Matching a required formation energy within a set of crystals of space group P4/mmm

Using VASP at the PBE level, I search 12 crystals of space group P4/mmm for a formation energy of -0.4781 eV/atom, with a tolerance of 0.1000 eV/atom, calculating one candidate at a time. Below, the candidates are listed with their mean atomic mass, which is already known.

```
candidate    mean atomic mass (u)
TaNbSiC                        78
Nd2TiAlO6                      46
NaCa2Nb3O10                    34
TiNbSn2O6                      47
Ti2SiPbO6                      43
NaLaZr2O6                      44
Ti2CN                          30
Ta2NbVC4                       69
Sr3Ta2SnO9                     59
Mn2CoPd                        69
Y5Co15C4                       57
Y4CrGa16Co2                    71
```

Among crystals of space group P4/mmm, a higher mean atomic mass has mostly gone with a higher formation energy in earlier results, and I rely on this to choose among the candidates. TiNbSn2O6 is calculated first and gives -2.0857 eV/atom. The value lies below the target, so I select Ta2NbVC4, with a higher mean atomic mass of 69 u. I find -0.5643 eV/atom. This crystal is the one sought, as its value is close enough to -0.4781 eV/atom to meet the tolerance.